Sought: a crystal among 12 crystals of space group P4/mmm with a formation energy of −2.6059 eV/atom, to within 0.1000 eV/atom. Calculations use PBE in Quantum ESPRESSO 7.5, one candidate after another.

The following values of mean nearest-neighbour distance for the candidates come from earlier calculations.

| candidate | mean nearest-neighbour distance (Å) |
|---|---|
| RbWP2F | 2.52 |
| RbWAs2F | 2.56 |
| MnFeCo6 | 2.50 |
| BaTi3O6 | 2.09 |
| Cs2BaPbI6 | 3.50 |
| La2ZnRh | 3.16 |
| Y2TiAlO6 | 2.03 |
| HfV3 | 2.66 |
| NbSnPb2O6 | 2.20 |
| Co2IrMo | 2.61 |
| Nb3W | 2.83 |
| Ba2TaFeO6 | 2.16 |

Earlier results for crystals of space group P4/mmm link mean nearest-neighbour distance and formation energy: where the mean nearest-neighbour distance is larger, the formation energy is mostly higher. This rule guides the search. The search starts with Nb3W, which gives −0.0203 eV/atom. Since the value is too high, BaTi3O6 follows, with its smaller mean nearest-neighbour distance of 2.09 Å. The result is −2.6579 eV/atom. Its result matches the target of −2.6059 eV/atom within the tolerance, and the search stops after two runs.